The aim is to identify the pressure for which the minimum direct gap of AlN (wurtzite) equals 5.951 eV to within 0.010 eV. This is addressed by calculations with VASP 6.6.1 at the G0W0@PBEsol level. The crystal structures were relaxed beforehand with PBEsol. The set of settings for which runs are possible is limited to 0, 1.5, 3, 4.5 and 6 GPa.

At 0 GPa, a value of 5.765 eV is obtained. Since the value at the extreme setting used first was too low, the search was continued on the only remaining side, with 3 GPa. A value of 5.911 eV was obtained.

A linear estimate from the last two runs places the target at about 3.8 GPa. The calculation is therefore performed at 4.5 GPa, the closest available setting, and yields 5.982 eV. Between the neighbouring settings 3 GPa and 4.5 GPa, the calculated values enclose the target of 5.951 eV, yet neither is close enough to it. Of the two, 4.5 GPa is closer, giving 5.982 eV. The target is estimated by linear interpolation to be reached near 3.8 GPa.

In the following table, every run described above is reported in the order of execution.

```
pressure (GPa)  minimum direct gap (eV)
0                                 5.765
3                                 5.911
4.5                               5.982
```